Tuning the in-plane stress of Ta4AlC3 (P6_3/mmc) through the biaxial strain in the (0001) plane

Calculations with CHGNet 0.3.0 in the chgnet package are used to find the biaxial strain in the (0001) plane at which the in-plane stress of Ta4AlC3 (P6_3/mmc) comes to -4.5 GPa, within 0.4 GPa. The available runs cover -2.4, -1.2, +1.2 and +2.4 % and nothing in between.

At +1.2 %, the first calculation yields 1.5 GPa. So far the result is too high, and more stretching needs more tensile stress. That points the search toward -2.4 %, where the value becomes -4.7 GPa. The value meets the target of -4.5 GPa within the tolerance. The search is complete after two runs.